### Pressure and the lattice parameter c of LuSc2AlO6 (P-6m2)

For LuSc2AlO6 (P-6m2), which pressure gives a lattice parameter c of 11.698 Å within 0.009 Å? Calculations with PET-MAD-S 1.6 in UPET decide. Only the settings 0, 1.5, 3 and 6 GPa are available for calculation.

Starting at 0 GPa: 11.791 Å.

Result so far: too high. Known relation: pressure usually shortens the lattice parameters. Next setting accordingly: 3 GPa. Value: 11.702 Å.

This is close enough to the target, and the search ends here after two runs.